Using PBE in CP2K 2026.2, we look for the pressure that brings the lattice parameter a of TaC (rock salt) to 4.4374 Å, with a tolerance of 0.0020 Å. The available settings are limited to 0, 2.5, 5, 7.5 and 10 GPa.

Our first try is at 0 GPa, which gives 4.4604 Å. Our current value is too high, and pressure usually shortens the lattice parameters. The search therefore moves to 2.5 GPa, which gives 4.4492 Å.

The last two runs, joined by a straight line, put the target at roughly 5.1 GPa. At 5 GPa, the closest setting to that, the result is 4.4383 Å. That is within the tolerance, so the search ends here.